PtIrGe2 (Pmn2_1): adjusting pressure to reach a set mean nearest-neighbour distance

At what pressure does PtIrGe2 (Pmn2_1) have a mean nearest-neighbour distance of 2.4575 Å, within 0.0010 Å? PBEsol runs in VASP 6.6.1 are used to find out. Runs are possible only at 0, 3, 6, 9 and 12 GPa.

The first run, at 0 GPa, gives 2.4694 Å. The value so far is too high. Since pressure usually brings the atoms closer together, the next setting is 3 GPa. It gives 2.4613 Å. The change helped but did not suffice. At 6 GPa, further along, the value is 2.4538 Å. The search ends without a match. Between the neighbouring settings 3 GPa and 6 GPa the target of 2.4575 Å is crossed, yet both results miss the tolerance. 6 GPa comes closest, at 2.4538 Å. Linear interpolation puts the target near 4.5 GPa.